# Matching a desired mean nearest-neighbour distance within a set of crystals that contain gold

Which of 12 crystals that contain gold has a mean nearest-neighbour distance of 2.7868 Å, within 0.0100 Å? We answer this by calculating candidates one by one with PBEsol in the unnamed plane-wave code. We already know the mean atomic mass of every candidate, as the table below shows.

| candidate | mean atomic mass (u) |
|---|---|
| LiAuGe (P6_3/mmc) | 92.2 |
| Au3SnSb2 (Cmmm) | 158.9 |
| CaCuAuSn2 (P2/c) | 107.6 |
| Cs2AuPBr6 (P4/mmm) | 97.3 |
| Cu3Au (I4/mmm) | 96.9 |
| AuSnAs (C2) | 130.2 |
| TmInAu2 (Heusler) | 169.4 |
| InAu6Sb (Pmm2) | 177.3 |
| AlCuAu2 (I-4m2) | 121.1 |
| Ga2Au (antifluorite) | 112.1 |
| InAu6Bi5 (R32) | 195.1 |
| Li3Au (Fm-3m) | 54.4 |

In earlier results for crystals that contain gold, the mean atomic mass and the mean nearest-neighbour distance mostly rise together, those with a higher mean atomic mass having a larger mean nearest-neighbour distance. We follow this trend in choosing. The search opens with CaCuAuSn2, whose mean nearest-neighbour distance is 2.7236 Å. Being below the target, this points to a higher mean atomic mass, so we try AlCuAu2 at 121.1 u. It yields 2.6869 Å. With AlCuAu2 the result moved away from the target, so the mean atomic mass does not account for everything. Since the result is too low, we move to Au3SnSb2, whose mean atomic mass of 158.9 u is higher. Its result is 2.7862 Å. It matches the target of 2.7868 Å, and the search stops with this crystal.